Among 10 crystals of the WC type, which one has a bulk modulus of 73 GPa, within 10 GPa? To answer this, we calculate the bulk modulus with PBE in VASP, one candidate after another. Earlier calculations give the mean nearest-neighbour distance for every candidate. The following table lists them.

```
candidate  mean nearest-neighbour distance (Å)
MgCd                                    3.0464
MoC                                     2.1988
MoP                                     2.4604
WN                                      2.2054
MoN                                     2.1875
WP                                      2.4682
TaAl                                    2.8714
YTe                                     3.1187
CoAg                                    2.7139
CdAg                                    2.9806
```

We draw on earlier results for crystals of the WC type. In these, a larger mean nearest-neighbour distance usually comes with a lower bulk modulus. The search is guided accordingly. First, YTe is calculated. Its bulk modulus is 60 GPa. This is too low. The next candidate should have a smaller mean nearest-neighbour distance. We take MgCd, with a mean nearest-neighbour distance of 3.0464 Å. It gives 42 GPa. This result for MgCd runs against the rule of thumb. Other factors besides the mean nearest-neighbour distance play a part. The search proceeds. Since the value is too low, we pick a candidate with a smaller mean nearest-neighbour distance. That is CdAg, at 2.9806 Å, which yields 71 GPa. The search is complete after three runs. This is the crystal sought.